**Which biaxial strain in the (100) plane gives CrWSi2Ge2 (Amm2) the wanted volume per atom**

Here is how I found the biaxial strain in the (100) plane at which CrWSi2Ge2 (Amm2) has a volume per atom of 14.07 Å³, to within 0.05 Å³. All runs were done with PBE in VASP 6.6.1. Bear in mind that the calculations can be set up at -2, -1, 0, +1 and +2 % and at no other settings.

To begin with I tried 0 %, which gave 13.87 Å³. The value so far was too low, and since stretching a crystal usually gives it more volume, the next setting had to lie on the side that corrects this. I chose +2 %, which gave 14.32 Å³. A linear estimate from the last two runs gives roughly +0.9 %, and since +1 % is the nearest available setting, I ran that and obtained 14.09 Å³. Since this lies within the tolerance, the search was complete after three runs.